Screening of crystals with the rock-salt structure by Fermi velocity

The aim is to identify which of 9 crystals with the rock-salt structure has a Fermi velocity of 4.52 ×10⁵ m/s within 0.20 ×10⁵ m/s. Candidates are calculated one after another with LDA in GPAW. Prior to these calculations, all structures were relaxed with PBEsol.

The candidates are listed below together with their mean atomic mass, which is known beforehand.

| candidate | mean atomic mass (u) |
|---|---|
| GeC | 42 |
| MnS | 43 |
| MoP | 63 |
| InSe | 97 |
| TaC | 96 |
| InSb | 118 |
| ZrS | 62 |
| NbC | 52 |
| CoO | 37 |

For crystals with the rock-salt structure, it is known from earlier results that a higher mean atomic mass is mostly accompanied by a higher Fermi velocity. This trend is used to select the next candidate.

The search starts with CoO, which gives 1.55 ×10⁵ m/s.

The last result falls short of the target. A candidate with a higher mean atomic mass is therefore calculated: MoP (63 u), which yields 3.84 ×10⁵ m/s.

A higher mean atomic mass is sought in the next candidate because the last result lies below the target. This leads to TaC, with 96 u, which gives 9.53 ×10⁵ m/s.

The search was concluded without a match after three runs. Based on the results obtained and the rule used to guide the search, the sought crystal is expected to have a mean atomic mass between 63 u and 96 u, but none of the untried candidates falls within this range. The closest result was obtained for MoP, with 3.84 ×10⁵ m/s.